Which of 8 zinc-doped crystals that contain bismuth has a substitution energy of 0.401 eV, within 0.100 eV? The substitution energy is calculated with r2SCAN in the unnamed plane-wave code, one candidate at a time.

Earlier calculations give the distance to the site's neighbours of each candidate:

```
candidate	crystal structure	defect	mean distance to neighbours (Å)
LuScPt2Bi2	R3m	Zn-doped, cell of 24 atoms	2.897
BiFeO3	R3c	Zn-doped, cell of 30 atoms	2.211
Pd9Sn2Bi	P4/mmm	Zn-doped, cell of 24 atoms	2.794
AlAg6Bi	Pmm2	Zn-doped, cell of 32 atoms	2.923
GaInBiAs	R3m	Zn-doped, cell of 28 atoms	2.567
Al4Bi2O9	Pbam	Zn-doped, cell of 30 atoms	2.044
BaBBiS4	P-1	Zn-doped, cell of 42 atoms	2.198
GaBiTeO6	P312	Zn-doped, cell of 54 atoms	2.062
```

Within zinc-doped crystals that contain bismuth, earlier results indicate that the substitution energy is mostly lower where the distance to the site's neighbours is larger. This guides which candidate comes next.

For Zn-doped BaBBiS4, the first candidate, the substitution energy comes out as 1.857 eV.

Too high, so the search moves to a larger distance to the site's neighbours and takes Zn-doped GaInBiAs (2.567 Å), which yields 0.343 eV.

The search ends here. This crystal meets the target of 0.401 eV.